One candidate at a time, the transverse speed of sound of 10 crystals of three elements is calculated with PET-OMat-S in UPET until one comes to 2.009 km/s, within 0.070 km/s.

The table below lists the mean atomic mass already known for each candidate.

```json
[
  {"candidate": "GaInSb2 (P3m1)", "mean atomic mass (u)": 107},
  {"candidate": "HfTa2C3 (Immm)", "mean atomic mass (u)": 96},
  {"candidate": "AlBO3 (R-3c)", "mean atomic mass (u)": 17},
  {"candidate": "PdPtSi4 (R-3m)", "mean atomic mass (u)": 69},
  {"candidate": "MnGa2Ru (P4/mmm)", "mean atomic mass (u)": 74},
  {"candidate": "Fe2CoCu (I4/mmm)", "mean atomic mass (u)": 59},
  {"candidate": "Co3Ni2Cu3 (Pmm2)", "mean atomic mass (u)": 61},
  {"candidate": "Ge4SnC (P3m1)", "mean atomic mass (u)": 70},
  {"candidate": "HfIrSi2 (Pmma)", "mean atomic mass (u)": 107},
  {"candidate": "InPd4Bi (P-6m2)", "mean atomic mass (u)": 125}
]
```

Among crystals of three elements, a higher mean atomic mass mostly goes with a lower transverse speed of sound, according to earlier results. The search uses this.

First calculated: MnGa2Ru, at 2.316 km/s. The result exceeds the target. Next is a crystal with a higher mean atomic mass, HfTa2C3 (96 u), which gives 3.716 km/s. HfTa2C3 does not follow the rule of thumb: its result moved away from the target. Other factors besides mean atomic mass play a part. Since the value is above the target, a candidate with a higher mean atomic mass follows: InPd4Bi, at 125 u. Result: 1.261 km/s. To bring the value up, GaInSb2 is taken next, with a lower mean atomic mass of 107 u. It gives 1.983 km/s. The target value 2.009 km/s is met by this crystal, and the search stops.